The task was to find the biaxial strain in the (110) plane that brought the in-plane stress of AlP (zinc blende) to -3.02 GPa, within 0.30 GPa. Calculations were done with PBEsol in VASP 6.6.1. The search was limited to the settings for which runs were possible, namely -1.6, -0.8, +0.8 and +1.6 %.

A first run at +1.6 % gave 2.74 GPa. The result so far was too high. It is known that more stretching needs more tensile stress, so +0.8 % was chosen next and gave 1.38 GPa. From a straight line through the last two points, the target lay at about -1.79 %. The run at -1.6 %, the nearest setting, gave -2.82 GPa. It was within the tolerance, so the search stopped there.